## Finding the biaxial strain in the (0001) plane that gives Ti4ZnPbN2 (P-6m2) the wanted mean nearest-neighbour distance

Problem: at which biaxial strain in the (0001) plane does the mean nearest-neighbour distance of Ti4ZnPbN2 (P-6m2) reach 2.302 Å, to within 0.001 Å? We answer this with r2SCAN calculations in VASP 6.6.1. Keep in mind that calculations are available only at -0.8, 0, +0.8 and +1.6 %, so the answer has to be one of these settings.

The calculation at +1.6 % comes out at 2.309 Å. So far the result is too high. Recall that stretching a crystal usually moves its atoms apart. Following that, we try 0 % next and obtain 2.298 Å. A straight line through the last two runs reaches the target at about +0.58 %. The nearest available setting is +0.8 %, which gives 2.302 Å. That is within the tolerance, which ends the search after three runs.